Volume per atom of CdHgTeSe (Pmm2) as a function of biaxial strain in the (001) plane

The question is: what biaxial strain in the (001) plane brings the volume per atom of CdHgTeSe (Pmm2) to 31.35 Å³, to within 0.03 Å³? The calculations use revPBE+D3(BJ) in CP2K 2026.2. Runs can be done at -3, -2, -1 and 0 %, and at no other setting.

The first setting tried is -3 %, which gives 31.16 Å³. The next run uses -1 % and gives 31.51 Å³. This choice follows from two facts: the value so far is too low, and stretching a crystal usually gives it more volume.

A linear estimate from the last two runs puts the target near -1.9 %. We use the closest available setting, -2 %. It gives 31.34 Å³. The result meets the target of 31.35 Å³ within the tolerance. The search stops here.